Suppose we need the volume per atom of Cd4TeSe2S (P3m1) to be 28.46 Å³, within 0.06 Å³. Calculations with PBEsol in VASP 6.6.1 tell us which biaxial strain in the (0001) plane achieves this. Calculations are available only at the following settings: -2, -1, 0, +1 and +2 %.

We begin at -2 % and obtain 28.14 Å³. With the result too low, we can rely on a simple physical fact: stretching a crystal usually gives it more volume. The setting that this suggests next is 0 %, and it gives 28.77 Å³. A straight line through the last two runs reaches the target at about -1.0 %. The nearest available setting is -1 %, which gives 28.46 Å³. With that, the target is met within the tolerance, and the search ends.